Calculations with r2SCAN, performed in GPAW, are used to determine the pressure at which the density of TlBiSe2 (R-3m) equals 8.152 g/cm³ to within 0.050 g/cm³. Calculations are available only at the following settings: 0, 1.5, 3 and 6 GPa.

Starting at 0 GPa, one obtains 7.896 g/cm³. So far the value is too low. It is known that pressure raises the density. The search therefore moves to 1.5 GPa, and the result is 8.173 g/cm³. The result lies within the tolerance, so the search is concluded.